## Screening crystals that contain phosphorus by band gap

The question is which of 8 crystals that contain phosphorus has a band gap of 0.618 eV, within 0.030 eV. The band gap is calculated with WC in FLEUR, one candidate at a time. Structure relaxation was done earlier, with PBEsol. Below is the mean atomic mass of each candidate, which is already known.

```
candidate,structure,mean atomic mass (u)
AlGaIn2As2P2,Fmm2,67.3
BP,wurtzite,20.9
GaBP2,P-4m2,35.6
CaBe2P2,P-3m1,24.0
LiLaSnP2,Pmmm,65.3
CaNi2P2,I4/mmm,43.9
GaAlP2,Cm,39.7
TaWMoP3,Amm2,92.3
```

Earlier results for crystals that contain phosphorus show that those with a higher mean atomic mass mostly have a smaller band gap. I used this to choose the candidates.

For LiLaSnP2, the first candidate, the result is 0.000 eV.

Below the target. GaBP2 has a lower mean atomic mass, 35.6 u, and gives 0.235 eV.

Too low. I moved to a lower mean atomic mass with BP (20.9 u), which gives 0.863 eV.

The last two results give a linear estimate of about 26.6 u for the mean atomic mass. Among the remaining candidates, CaBe2P2 is nearest at 24.0 u. It gives 0.635 eV.

This crystal is the one being sought, so the search ends after four runs.